### Biaxial strain in the (001) plane needed for a given maximum zone-centre phonon frequency without LO shift in SiGe3 (P-4m2)

This entry records a search for the biaxial strain in the (001) plane at which SiGe3 (P-4m2) attains a maximum zone-centre phonon frequency without LO shift of 429.10 cm⁻¹ to within 0.90 cm⁻¹, using Tersoff in LAMMPS. Calculations for this entry are available only at 0, +1.2, +2.4 and +3.6 %.

The opening run is made at 0 % and comes out at 434.23 cm⁻¹.

Too high at the extreme setting, so the next run moves inward. At +1.2 % the result is 429.62 cm⁻¹.

This meets the target of 429.10 cm⁻¹ within the tolerance, and the search is complete.